Exercise: at which biaxial strain in the (001) plane does the density of Ta5Si3 (I4/mcm) reach 12.89 g/cm³, within 0.02 g/cm³? We answer this with calculations using PET-OMAD-S in UPET. Only the following settings can be computed: 0, +0.8, +1.6 and +2.4 %.

The first run is at +2.4 %. It gives 12.77 g/cm³.

The value so far is too low. We know that stretching a crystal usually lowers its density. So the next setting is +0.8 %, on the side this points to. It gives 13.01 g/cm³.

The last two runs define a straight line. On it, the target lies at roughly +1.60 %. The closest setting we can use is +1.6 %, which gives 12.89 g/cm³.

The result lies within the tolerance. We are done after three runs.